This search asks which pressure gives AlB7N8 (Cm) a lattice parameter a of 13.934 Å, with a tolerance of 0.080 Å. The answer comes from a series of calculations with PBE+D3(BJ) in VASP 6.6.1. Only 0, 1, 2 and 4 GPa are available as settings for the runs, and any answer must be chosen from among them.

To get started, we calculate at 0 GPa and obtain 14.451 Å.

Because the current value is too high, we need to push it the other way. Here a basic physical fact helps: pressure usually shortens the lattice parameters. Following it, we choose 1 GPa and obtain 13.981 Å. That result is close enough to the target, 13.934 Å, and the search ends after two runs.